IrO2 (rutile): adjusting biaxial strain in the (110) plane to reach a set in-plane stress

To find the biaxial strain in the (110) plane at which the in-plane stress of IrO2 (rutile) comes to −16.136 GPa within 1.000 GPa, we ran PET-MAD-S 1.6 calculations in UPET 0.3.1. Only the settings -2, -1, +1 and +2 % were available for the runs.

At +2 %, the first calculation gave 12.074 GPa. Because more stretching needs more tensile stress and the last result was too high, the next setting followed directly: −1 %. Its run gave −7.607 GPa. The last two runs, joined by a straight line, pointed to about −2.3 %. The next run was at −2 %, the nearest available setting, and gave −15.635 GPa. That result met the target of −16.136 GPa, and no further runs were made.

For reference, all runs are given below in the order in which they were performed.

| strain (%) | in-plane stress (GPa) |
|---|---|
| 2 | 12.074 |
| −1 | −7.607 |
| −2 | −15.635 |